The pressure required for Ti2AlC (P6_3/mmc) to have a volume per atom of 12.841 Å³, within a tolerance of 0.050 Å³, is found through a series of LDA calculations in CP2K. Runs can be carried out at 0, 5, 10 and 15 GPa, and at no other setting.

The opening run is made at 10 GPa and gives 12.498 Å³. It is known that pressure lowers the volume per atom. As the result so far is too low, the search moves to 0 GPa, where the value is 13.235 Å³. A straight line through the last two runs reaches the target at about 5.3 GPa. The nearest available setting is 5 GPa, which gives 12.840 Å³. This is within the tolerance, and the search ends after three runs.